Crystals that contain zinc with a chosen minimum direct gap

Using VASP with r2SCAN, the minimum direct gap is calculated for one of 12 crystals that contain zinc after another, until one comes within 0.100 eV of 1.786 eV. The crystal structures were relaxed with PBE before these calculations. Each candidate's mean atomic mass is already available, as listed here.

```
candidate  structure  mean atomic mass (u)
Mg3Zn4O7         R3m                  31.9
ZnCd5SeS5       P3m1                  72.2
ZnGeSnO4        Pmma                  45.8
ZnAl2P2I2         C2                  62.2
Zn2TeSe         P3m1                  84.3
Cu2ZnSnS4     Pmn2_1                  54.9
LaZnSbO       P4/nmm                  85.5
Mg3ZnO4         R-3m                  25.3
Zn2Al2O5    P6_3/mmc                  29.4
ZnCu2O4     I4_1/amd                  36.6
Mg2ZnCdO4         Pm                  36.3
Ca4ZnO5       I4/mmm                  30.6
```

For crystals that contain zinc, earlier results point to a simple pattern: the mean atomic mass and the minimum direct gap tend to move in opposite directions. A higher mean atomic mass mostly means a smaller minimum direct gap, and the choice follows from that.

The first crystal calculated is Zn2TeSe. Its minimum direct gap is 0.921 eV. Too low. Moving to a lower mean atomic mass, the next choice is ZnCd5SeS5 (72.2 u), which yields 1.159 eV. The last two results, joined by a straight line, suggest a mean atomic mass of about 40.3 u. Next is therefore ZnCu2O4, at 36.6 u, the nearest remaining candidate, giving 0.724 eV. ZnCu2O4 breaks the rule of thumb, moving away from the target. So the mean atomic mass is only a rough guide, and the search goes on from here. To bring the value up, a crystal with a lower mean atomic mass is needed. Mg3ZnO4, with a mean atomic mass of 25.3 u, gives 3.863 eV. A linear estimate based on the last two results gives a mean atomic mass of about 32.8 u. Since Mg3Zn4O7 is nearest among those left, at 31.9 u, it is calculated next and gives 1.820 eV. That matches 1.786 eV within the tolerance, so this crystal is the one sought, found after five runs.